Determination of the strain along [001] under uniaxial stress that gives Al4SbAs2P (Pm) a specified mean nearest-neighbour distance

At which strain along [001] under uniaxial stress does the mean nearest-neighbour distance of Al4SbAs2P (Pm) come to 2.4547 Å, within 0.0006 Å? Calculations with PBEsol, performed in VASP, are used to answer this. Calculations are available only at the following settings: -0.75, 0, +0.75 and +1.5 %.

An initial run is made at 0 % and gives 2.4479 Å. At this stage the result is too low. It is known that stretching a crystal usually moves its atoms apart. The search therefore moves to +1.5 %, where the value is 2.4551 Å. The result agrees with the target of 2.4547 Å within the tolerance, so no further runs are needed.